I search 8 crystals that contain gallium for a mean nearest-neighbour distance of 2.493 Å, allowing 0.020 Å. One candidate at a time, I compute the mean nearest-neighbour distance with PET-MAD-S 1.6+D3(BJ) in UPET. For every candidate the mean atomic mass is known beforehand:

| candidate | structure | mean atomic mass (u) |
|---|---|---|
| ScGaO3 | R3c | 32.5 |
| Ga2In2Se3S | P3m1 | 79.8 |
| MgGaInO4 | R3m | 39.0 |
| AlGaInAs3 | Pmm2 | 72.7 |
| Ga6Cu2AsP3Te4 | Fmm2 | 76.5 |
| Ga3CuAs2Te2 | P-4m2 | 84.7 |
| Ga3InSb4 | P3m1 | 101.4 |
| Al3Ga2InAs6 | P3m1 | 65.4 |

Among crystals that contain gallium, a higher mean atomic mass has mostly gone with a larger mean nearest-neighbour distance in earlier results, and this guides my choice.

First I calculate Al3Ga2InAs6: 2.461 Å. To bring the value up I need a higher mean atomic mass, so I calculate AlGaInAs3 (72.7 u) and find 2.473 Å. This is the crystal I was looking for, found after two runs.